Which of 9 crystals of space group I4/mmm that contain molybdenum has a Grüneisen parameter of 1.792, within 0.010? The Grüneisen parameter is calculated for one candidate at a time with PET-OMAD-S in UPET. For each candidate, the shear modulus has already been calculated. These values are as follows.

| candidate | shear modulus (GPa) |
|---|---|
| TiMo2 | 65 |
| MoGe2 | 126 |
| TaMo2 | 84 |
| Nb2Mo | 54 |
| NbMo2 | 79 |
| MoSi2 | 159 |
| WMo2 | 103 |
| Al3Mo2 | 59 |
| W2Mo | 112 |

Previous calculations on crystals of space group I4/mmm that contain molybdenum show that a larger Grüneisen parameter is mostly found together with a higher shear modulus. The next candidate is chosen with this in mind.

1. For the first candidate, Al3Mo2, the Grüneisen parameter comes out as 1.546.
2. Being too low, the last result points to a higher shear modulus. W2Mo, with 112 GPa, is calculated next and gives 1.788.

This crystal therefore meets the requirement, and the search concludes after two runs.